Target: a mean nearest-neighbour distance of 2.2628 Å ± 0.0009 Å for NaMoSO (R3m). Runs with PET-OMAD-S in UPET 0.3.1 vary the biaxial strain in the (0001) plane until the target is met. Runs are possible only at -1, 0, +1 and +2 %.

The first try uses +1 % and yields 2.2709 Å. With the value too high, the search turns to -1 %, because stretching a crystal usually moves its atoms apart. The run gives 2.2580 Å. A straight line through the last two runs reaches the target near -0.3 %. The nearest available setting is 0 %, which gives 2.2633 Å. The result is close enough to the target of 2.2628 Å. The search stops here.